## Screening crystals of the CdI2 type by density of states near the Fermi level

Among 15 crystals of the CdI2 type, which one has a density of states near the Fermi level of 0.90 states/eV per atom, to within 0.04 states/eV per atom? Each candidate is calculated in turn with PBEsol, using GPAW.

Earlier calculations give the volume per atom of each candidate, as listed in the table below.

```
candidate  volume per atom (Å³)
Co2Pd                     12.08
Ag2O                      13.71
V2B                       11.17
Co2Pt                     12.35
IrRu2                     13.57
CoCu2                     11.07
CoIr2                     13.01
Co2Ir                     11.98
ZnAl2                     15.61
BaGe2                     27.15
Co2Ni                     10.47
Al2Pt                     15.32
Pt2Rh                     14.60
PtBi2                     26.30
NaGe2                     23.32
```

Among crystals of the CdI2 type, a larger volume per atom has mostly gone with a lower density of states near the Fermi level in earlier results. This helps us decide which candidate to try.

First, PtBi2 is calculated, giving a density of states near the Fermi level of 0.61 states/eV per atom. The value lies below the target, and the next choice is therefore NaGe2, with a smaller volume per atom of 23.32 Å³. Its result is 0.45 states/eV per atom. Contrary to the rule of thumb, NaGe2 takes us further from the target. Clearly the volume per atom does not decide everything, but we carry on. To bring the value up, we pick a crystal with a smaller volume per atom: ZnAl2, at 15.61 Å³. This gives 0.34 states/eV per atom. This result for ZnAl2 goes against the rule of thumb, moving away from the target. The volume per atom is evidently not the only factor, so the search goes on. Since the value is too low, we try Co2Ni, whose volume per atom is smaller at 10.47 Å³. The result is 0.94 states/eV per atom. That is within the tolerance, so the search ends here after four runs.